The search concerns Zn2Ge2AsP3 (C2): which pressure gives a volume per atom of 19.88 Å³, within 0.07 Å³? It is carried out with MACE-MPA-0 in MACE. Runs are restricted to the settings 0, 1.5, 3, 4.5 and 6 GPa.

First, 0 GPa is tried, giving 21.21 Å³. So far the result is too high. It is known that pressure lowers the volume per atom. The next setting was therefore 1.5 GPa, which gave 20.80 Å³. A straight line through the last two runs reaches the target at about 4.9 GPa. The nearest available setting, 4.5 GPa, gives 20.13 Å³. A linear estimate from the last two runs puts the target near 5.6 GPa. The closest setting available is 6 GPa, which gives 19.85 Å³. This result lies within the tolerance, so no further runs are needed. Total: four runs.